Search over share of In replaced by Al for a wanted density in InP (zinc blende)

Which share of In replaced by Al brings the density of InP (zinc blende) to 2.34 g/cm³ within 0.10 g/cm³? PET-OMAD-S runs in UPET decide it. Choice of setting is restricted to 0, 25, 50, 75 and 100 %.

At 75 % the result is 3.08 g/cm³. Too high, and the direction is not yet known, so a second run at 50 %: 3.72 g/cm³. Wrong way. Going to the other side, at 100 %: 2.35 g/cm³. This is within tolerance, and the search ends after three runs.